**Finding the strain along [100] under uniaxial stress that gives Ga2Ni3Sn2 (Cm) the right volume per atom**

This search looks for the strain along [100] under uniaxial stress that brings the volume per atom of Ga2Ni3Sn2 (Cm) to 16.65 Å³, to within 0.01 Å³, using PBE in VASP 6.6.1. Because runs can only be performed at -1, 0, +1 and +2 %, the question comes down to choosing among these settings.

At 0 %, the opening run comes out at 16.53 Å³. It is known that stretching a crystal usually gives it more volume. Since the value found so far is too low, the search shifts accordingly to +2 %, where the result is 16.65 Å³. This result is close enough to the target of 16.65 Å³, and the search stops.